## Films with (11-20) faces that contain nitrogen with a chosen band gap

Among 12 films with (11-20) faces that contain nitrogen, one is wanted with a band gap of 3.047 eV, give or take 0.100 eV. The band gap comes from PBE calculations in Quantum ESPRESSO 7.5, run for one candidate at a time. For each candidate, the mean nearest-neighbour distance is known from earlier calculations:

| candidate | crystal structure | film | mean nearest-neighbour distance (Å) |
|---|---|---|---|
| ZrHfTi2N4(11-20) | R-3m | 7.8 Å | 2.072 |
| Zr3MoN4(11-20) | P-6m2 | 7.8 Å | 2.136 |
| Y2ScInN4(11-20) | R-3m | 5.1 Å | 2.174 |
| InN(11-20) | wurtzite | 3.6 Å | 2.068 |
| Al2PN(11-20) | R3m | 3.4 Å | 1.935 |
| MoN(11-20) | WC type | 7.2 Å | 2.119 |
| AlGa2N3(11-20) | P3m1 | 8.0 Å | 1.887 |
| Sr2N(11-20) | R-3m | 9.6 Å | 2.434 |
| Ca6Mg4N5(11-20) | – | 9 Å, Mg at the surface | 2.161 |
| ScAlGaN3(11-20) | P3m1 | 9.2 Å | 1.932 |
| ScInN2(11-20) | R-3m | 6.6 Å | 2.130 |
| CaCN2(11-20) | R-3m | 7.4 Å | 1.520 |

In earlier results for films with (11-20) faces that contain nitrogen, the ones with a larger mean nearest-neighbour distance mostly had a smaller band gap. This serves as a guide for the search.

1. The first crystal calculated is Al2PN(11-20). Its band gap is 2.632 eV.
2. The value falls short, so the search turns to AlGa2N3(11-20), whose mean nearest-neighbour distance is smaller at 1.887 Å. Its result is 1.611 eV.
3. AlGa2N3(11-20) breaks the rule of thumb, moving away from the target. So the mean nearest-neighbour distance is only a rough guide, and the search goes on from here. To bring the value up, a crystal with a smaller mean nearest-neighbour distance is needed. CaCN2(11-20), with a mean nearest-neighbour distance of 1.520 Å, gives 2.979 eV.

That matches 3.047 eV within the tolerance, so this crystal is the one sought, found after three runs.